# Which of the crystals of four elements has the wanted formation energy

Here is how I searched 11 crystals of four elements for a formation energy of -2.50 eV/atom, within 0.10 eV/atom. The runs used SevenNet-l3i5 in SevenNet 0.13.0, one candidate at a time.

Here is the mean nearest-neighbour distance of each candidate from earlier calculations.

| candidate | mean nearest-neighbour distance (Å) |
|---|---|
| La2ZrS2N2 (P-6m2) | 2.52 |
| BaSrZr2O6 (Fm-3m) | 2.29 |
| HfTiPb2O6 (Pmm2) | 2.06 |
| Cu3Pt3SnSb (Pmm2) | 2.66 |
| AlIn4SbAs4 (Cm) | 2.62 |
| AlInCu2O4 (P2/m) | 1.91 |
| NiAu2PdSn4 (P-3m1) | 2.70 |
| TaW3Si6Ge2 (C2/m) | 2.65 |
| LuScGa2O6 (P-3m1) | 2.00 |
| V2NiPt5Si8 (Pm) | 2.41 |
| Hf4Zn3SnO12 (Im-3) | 2.11 |

I chose by mean nearest-neighbour distance. In earlier results for crystals of four elements, crystals with a larger mean nearest-neighbour distance mostly have a higher formation energy.

The first candidate was TaW3Si6Ge2. Its formation energy came out at -0.27 eV/atom. That is too high, so I picked a crystal with a smaller mean nearest-neighbour distance: Hf4Zn3SnO12, at 2.11 Å. It gave -2.57 eV/atom. That matches -2.50 eV/atom within the tolerance. This is the one. It took two runs.